Which of these 11 crystals that contain indium has a mean nearest-neighbour distance of 2.26 Å, give or take 0.02 Å? We work through them one by one with PBEsol runs in VASP.

We already have the mean atomic mass for all candidates, listed here:

| candidate | structure | mean atomic mass (u) |
|---|---|---|
| Ga2InBi2As | I-4m2 | 125 |
| AlGa4InP6 | P3m1 | 51 |
| Ga2In2SbAsP2 | Pm | 78 |
| InFeH2S4 | Amm2 | 38 |
| ZnInGe | half-Heusler | 84 |
| LaAlInN3 | P3m1 | 54 |
| AlGaIn2Sn8P4 | P-6m2 | 87 |
| In2AsP | Ima2 | 84 |
| InCuAu2Sn4 | P2/m | 131 |
| In5Ni6Pd | Imm2 | 86 |
| KIn6Au4 | P-6m2 | 138 |

Earlier results for crystals that contain indium show that those with a higher mean atomic mass mostly have a larger mean nearest-neighbour distance, which helps pick the next candidate.

Run 1 is Ga2InBi2As, and the mean nearest-neighbour distance comes out as 2.66 Å. Too high, so we chose Ga2In2SbAsP2, with a lower mean atomic mass of 78 u. It gives 2.45 Å. The last result is above the target, so the search moves to a lower mean atomic mass. LaAlInN3, with 54 u, gives 2.27 Å. So this crystal is the one the search was after. Done after three runs.